One of 9 crystals that contain aluminium is wanted with a minimum direct gap of 1.0 eV, within 0.1 eV. Candidates are calculated one at a time with PBE+D3(BJ), using SIESTA. The crystal structures used here had previously been brought to equilibrium with LDA. Each candidate comes with a known mean atomic mass, collected in the table below.

```
candidate            mean atomic mass (u)
AlAs (wurtzite)                      51.0
AlGaIn2As2P2 (Pmm2)                  67.3
AlGaO3 (R3c)                         28.9
AlP (wurtzite)                       29.0
Al3GaSbAs3 (Cm)                      62.1
GaAlAs2 (P-4m2)                      61.6
Al2GaN3 (P6_3mc)                     27.6
AlB3As2P2 (R3m)                      33.9
Al3In2As3P2 (R3m)                    59.7
```

For crystals that contain aluminium, previous calculations show that those with a higher mean atomic mass usually have a smaller minimum direct gap, and the search makes use of this trend. For Al3In2As3P2, the first crystal tried, the result is 1.2 eV. The value lies above the target. A higher mean atomic mass is needed, and Al3GaSbAs3, with 62.1 u, gives 1.2 eV. Being too high, the result points towards a higher mean atomic mass, so AlGaIn2As2P2 is tried next. Its mean atomic mass is 67.3 u, and it yields 1.1 eV. The result sits close enough to the target to settle the matter, and the search ends with this crystal after three runs.